### Crystals that contain nickel: screening for a target volume per atom

Which of 14 crystals that contain nickel has a volume per atom of 15.0 Å³, within 0.6 Å³? We calculate the volume per atom one candidate at a time with PBE in VASP.

We already know the mean atomic mass of all candidates, as the following table shows.

| candidate | mean atomic mass (u) |
|---|---|
| Dy5NiPb3 (P6_3/mcm) | 165.9 |
| Na3Er3NiAs4 (P6_3mc) | 84.5 |
| TiTa2Ni4Pd5 (I4/mmm) | 98.1 |
| BaNiSeO (Cmcm) | 72.7 |
| SmCoNi3C (P6/mmm) | 66.2 |
| La2Zn10Ni (I4/mmm) | 76.2 |
| Fe5NiRh4 (P4/m) | 75.0 |
| InNiAuSn (P3m1) | 122.3 |
| Fe2NiPt (Cmmm) | 91.4 |
| Al6NiAg3 (P-3m1) | 54.4 |
| HoNiPb (Pnma) | 143.6 |
| Dy3Ni2Si2 (Pbcm) | 94.4 |
| HfNiGe (Pnma) | 103.3 |
| Nd4CdNi (F-43m) | 124.7 |

For crystals that contain nickel, earlier results show that the volume per atom mostly rises with the mean atomic mass, with a higher mean atomic mass giving a larger volume per atom. This steers the search. The first candidate is Dy5NiPb3, and its volume per atom comes out at 27.1 Å³. To bring the value down, we take Fe2NiPt, a crystal with a lower mean atomic mass of 91.4 u. The result is 12.8 Å³. A linear estimate from the last two results suggests a mean atomic mass of roughly 102.9 u. The closest remaining candidate is HfNiGe, with 103.3 u, whose calculation yielded 15.4 Å³. This crystal is the one the search looks for, so it ends here.